This search looks for the pressure at which the mean nearest-neighbour distance of MgZnO2 (R3m) equals 1.935 Å, to within 0.003 Å. All runs are done with PBE in VASP. The search is limited to the settings 0, 3, 6 and 12 GPa, since runs are possible there and nowhere else.

The first run, at 3 GPa, gives 1.975 Å. So far the result is too high. It is known that pressure usually brings the atoms closer together. This points to 6 GPa as the next setting, which gives 1.961 Å. By a linear estimate from the last two runs, the target lies at about 11.6 GPa. The next run uses the nearest setting, 12 GPa, and gives 1.937 Å. This is within the tolerance. The search is complete.

For reference, the runs described so far are listed below in their original order.

| pressure (GPa) | mean nearest-neighbour distance (Å) |
|---|---|
| 3 | 1.975 |
| 6 | 1.961 |
| 12 | 1.937 |